### A crystal with the target mean nearest-neighbour distance among crystals of space group P-3m1

This entry records a search among 15 crystals of space group P-3m1 for a mean nearest-neighbour distance of 2.3261 Å, within 0.0300 Å. I run SevenNet-l3i5 in SevenNet 0.13.0 for one candidate at a time.

The candidates and their mean atomic masses, which are already known:

```
candidate   mean atomic mass (u)
HfTi2Pb3O9                  69.3
Ba4Nb2O9                    58.6
Gd2SO2                      75.7
Ga3Te2S                     82.7
ZrAl4C4                     27.5
ZnCu2O3                     40.1
SrCd2F6                     47.4
SnPb2TeSe2                 136.4
Co2Ir                      103.4
Ba3MgNb2O9                  51.1
Hf2TiO6                     55.6
FeMoP2                      53.4
ZrTi2WN4                    53.4
LaLuAl2O6                   46.4
ScTaInC                     88.2
```

For crystals of space group P-3m1, earlier results suggest that the mean nearest-neighbour distance is mostly larger when the mean atomic mass is higher. I pick the next candidate with this in mind.

The first candidate is ZrAl4C4, and its mean nearest-neighbour distance comes out as 2.0500 Å. That is too low, so I take a crystal with a higher mean atomic mass: FeMoP2, with 53.4 u. It gives 2.3255 Å. This is the crystal I was looking for.